Biaxial strain in the (110) plane and the phonon-limited resistivity at 300 K of ScSb (rock salt)

For ScSb (rock salt), the biaxial strain in the (110) plane is varied until the phonon-limited resistivity at 300 K reaches 14.75 μΩ cm, within 0.06 μΩ cm. Each value comes from PBEsol in the unnamed code. Settings available for runs: -1, -0.5, 0, +0.5 and +1 %. Intermediate values are not covered.

Starting at 0 %, the result is 15.30 μΩ cm.

The value is too high. With a single point the direction is unclear, so we try -0.5 %, which gives 15.01 μΩ cm.

A straight line through the last two runs reaches the target at about -0.95 %. The nearest available setting is -1 %, which gives 14.73 μΩ cm.

This meets the target of 14.75 μΩ cm within tolerance, and the search ends after three runs in total.